### Setting the lattice parameter a of CrReO6 (P4/mmm) by adjusting the pressure

For CrReO6 (P4/mmm), I determine with PBE calculations in the unnamed code the pressure at which the lattice parameter a comes to 3.702 Å within 0.003 Å. The settings available to me were 0, 2.5, 5 and 10 GPa, and I have no results in between.

My first run, at 0 GPa, gives 3.707 Å. At this point my result was too high. It is known that pressure usually shortens the lattice parameters, so the next setting I chose was 5 GPa, and it yielded 3.681 Å.

The runs at 0 GPa and 5 GPa enclose the target. A run at 2.5 GPa in between yields 3.694 Å. I could not find a setting that reaches 3.702 Å within the tolerance. The neighbouring settings 0 GPa and 2.5 GPa bracket the target, yet both miss it. I report 0 GPa as the closest, at 3.707 Å, and a straight line between the two results crosses the target at roughly 1.0 GPa.